We want the strain along [0001] under uniaxial stress at which CdPbTe2 (R-3m) has a mean nearest-neighbour distance of 3.1117 Å, give or take 0.0006 Å. I used PET-MAD-S 1.6 in UPET to find it. At the moment the only settings I can compute are -2.4, -1.2, 0, +1.2 and +2.4 %.

I started at 0 %. That gives 3.1134 Å.

Right now the value is too high. Since stretching a crystal usually moves its atoms apart, I moved to −2.4 %. The value there is 3.1076 Å.

From the last two runs, a linear estimate gives about −0.7 %. The closest available choice is −1.2 %. The result there is 3.1105 Å.

The target of 3.1117 Å lies between the results for −1.2 % and 0 %. These two are neighbouring settings. Neither result is within the tolerance. The closer one is −1.2 %, with 3.1105 Å. A straight line between the two results would reach the target at about −0.7 %.